Our task is to find, among 11 crystals of space group P-6m2, a crystal with a density of 7.6 g/cm³, within 0.2 g/cm³. Each candidate gets its own SevenNet-0 calculation in SevenNet.

Here is the mean atomic mass for all the candidates, known before we begin:

| candidate | mean atomic mass (u) |
|---|---|
| ZrCo6Si3Ge3 | 57 |
| Mo2SiC | 58 |
| Co4GeAs | 64 |
| Y2GaInO6 | 46 |
| Li2TaNbP2F2 | 48 |
| IrRu5 | 116 |
| MgPbSeS | 86 |
| Ti4TeSe3 | 69 |
| Al2CuAg | 56 |
| SiGe | 50 |
| Ru8SiGe3 | 88 |

If we look at earlier results for crystals of space group P-6m2, a higher mean atomic mass mostly comes with a higher density. We choose the next candidate with that in mind.

1. We begin with Y2GaInO6 and get 5.5 g/cm³.
2. That is too low, so we pick a crystal with a higher mean atomic mass: Co4GeAs, at 64 u, which gives 9.1 g/cm³.
3. The linear estimate from our last two results points to a mean atomic mass of about 56 u. We take Al2CuAg, nearest at 56 u, and get 6.0 g/cm³.
4. If we draw a straight line through the last two points, the target sits near a mean atomic mass of 60 u. The closest remaining candidate is Mo2SiC, at 58 u, and it gives 7.4 g/cm³.

That is the one we want, so we stop the search after four runs.